I am looking for the strain along [001] under uniaxial stress at which the density of LiPdPt6 (P4/mmm) comes to 17.79 g/cm³ (within 0.01 g/cm³), using PBE in VASP 6.6.1. I have set up calculations at -3, -2, -1 and 0 % only. Settings between these values are not possible.

At 0 % I get 17.75 g/cm³.

The value so far was too low. Since stretching a crystal usually lowers its density, I moved to -1 %, on the side this points to, and obtained 17.79 g/cm³.

This result lies within the tolerance, and I ended the search at this point.